Among 9 crystals of space group C2, we look for one whose effective hole mass comes to 0.11 mₑ within 0.02 mₑ, calculating the effective hole mass with r2SCAN in the unnamed code for one candidate after another.

The table below gives the band gap of every candidate, taken from earlier calculations.

| candidate | band gap (eV) |
|---|---|
| Li2Al2Te3Se | 2.8 |
| Al2Ga4P5N | 1.3 |
| Zn3Si2GeP6 | 0.9 |
| Mg2Cd3Sn3O8 | 1.1 |
| Al2In2S5O | 1.2 |
| Mg2Ge2AsP3 | 1.7 |
| Cd2Sn2AsP3 | 0.6 |
| Ga2Cu2Te3S | 0.8 |
| Si5Ge6Sn | 0.7 |

The candidates are chosen with a rule drawn from earlier results for crystals of space group C2, in which those with a larger band gap have mostly shown a larger effective hole mass.

We begin with Mg2Cd3Sn3O8, for which the calculation gives 0.94 mₑ. The value is above the target, and the next candidate is therefore Cd2Sn2AsP3, whose band gap of 0.6 eV is smaller. Its result is 0.12 mₑ. With this value inside the tolerance, the crystal in question has been found.